# Finding a crystal with a set volume per atom among crystals that contain tin

Which of these 11 crystals that contain tin has a volume per atom of 21.12 Å³, to within 0.50 Å³? We work through them one at a time with PBE+D3(BJ) in VASP.

Below is the mean atomic mass of each candidate, known before the search starts.

```
candidate     structure  mean atomic mass (u)
SnSe2          P6_3/mmc                    92
SnSe             P2_1/m                    99
SnO2           fluorite                    50
Sn4Se3              P-1                   102
Cu2ZnSnS4           I-4                    55
Sn4Se3S            P2_1                    93
SnSe          CsCl type                    99
Mg2Sn      antifluorite                    56
SnSe        zinc blende                    99
Sn2SeO             R-3m                    83
SnH3          ReO3 type                    30
```

For crystals that contain tin, earlier results show a volume per atom that is mostly larger where the mean atomic mass is higher. We let this guide which candidate to try.

Our first calculation is for SnSe (CsCl type): 23.98 Å³. Above target, so we go to Sn4Se3S, whose mean atomic mass is lower at 93 u. Result: 26.04 Å³. The result for Sn4Se3S moved away from the target, against the rule of thumb, so the mean atomic mass is not all that counts. We carry on with the search. To bring the value down we choose a lower mean atomic mass: Sn2SeO has 83 u and gives 20.84 Å³. That meets the target of 21.12 Å³ within the tolerance, and the search stops here.